## A screen of crystals that contain tungsten by density of states near the Fermi level

We looked among 12 crystals that contain tungsten for one whose density of states near the Fermi level came to 0.46 states/eV per atom, within 0.03 states/eV per atom, calculating one candidate after another with AM05 in ABINIT. The calculations started from structures that had already been relaxed with r2SCAN. The known mean atomic mass of the candidates is shown in the following table.

```json
[
  {"candidate": "HfW2MoSi5", "structure": "Cm", "mean atomic mass (u)": 86.9},
  {"candidate": "TiWSiC", "structure": "R3m", "mean atomic mass (u)": 68.0},
  {"candidate": "W2MoSi5Ge", "structure": "Cm", "mean atomic mass (u)": 75.2},
  {"candidate": "IrW", "structure": "Cmmm", "mean atomic mass (u)": 188.0},
  {"candidate": "NbW", "structure": "Cmmm", "mean atomic mass (u)": 138.4},
  {"candidate": "NbW", "structure": "Cmme", "mean atomic mass (u)": 138.4},
  {"candidate": "HfNbW2Mo4", "structure": "P4/mmm", "mean atomic mass (u)": 127.9},
  {"candidate": "HfTiW2Si4", "structure": "Pmm2", "mean atomic mass (u)": 88.3},
  {"candidate": "HfNbW2Si4", "structure": "Pmm2", "mean atomic mass (u)": 93.9},
  {"candidate": "NbW", "structure": "R-3m", "mean atomic mass (u)": 138.4},
  {"candidate": "HfVW2Si4", "structure": "Pmm2", "mean atomic mass (u)": 88.7},
  {"candidate": "TiTa2W2C5", "structure": "I4/mmm", "mean atomic mass (u)": 83.8}
]
```

The choice of candidates drew on a pattern seen earlier in crystals that contain tungsten: where the mean atomic mass was higher, the density of states near the Fermi level was mostly higher as well. NbW (Cmme) was calculated first. Its density of states near the Fermi level came to 0.67 states/eV per atom. The value was too high, pointing to a lower mean atomic mass. The next candidate, HfNbW2Mo4 with 127.9 u, gave 0.58 states/eV per atom. With the result too high, the next pick was HfNbW2Si4, whose mean atomic mass was lower at 93.9 u. It gave 0.43 states/eV per atom. This crystal met the target, and the search ended there.